Which of the 8 crystals of space group Pm has a minimum direct gap of 0.806 eV, within 0.040 eV? We calculate the minimum direct gap of one candidate after another with LDA in VASP 6.6.1.

Each candidate has already had its formation energy calculated, and these earlier results are summarised below.

```
candidate	formation energy (eV/atom)
Al2In2As3P	-0.3467
Zn3BeCd4S8	-0.7721
Ta2VSbO10	-2.6179
BaCaZr2O6	-3.6313
Zn3BeCd4O8	-1.5446
Zn3BeCd4Se8	-0.5756
AlIn7As2P6	-0.2496
Zn3BeCd4Te8	-0.3357
```

For crystals of space group Pm, earlier results indicate that the formation energy and the minimum direct gap mostly move in opposite directions, with a higher formation energy going with a smaller minimum direct gap. We let this guide the search. Beginning with Zn3BeCd4S8, we find a minimum direct gap of 1.505 eV. The result is too high, so we pick AlIn7As2P6, which has a higher formation energy of −0.2496 eV/atom. Its calculation gives 0.560 eV. A linear estimate based on the last two results gives a formation energy of about −0.3856 eV/atom, and Al2In2As3P, with −0.3467 eV/atom, is closest among the remaining candidates. Its result is 0.800 eV. This is the crystal we were looking for, so the search ends here after three runs.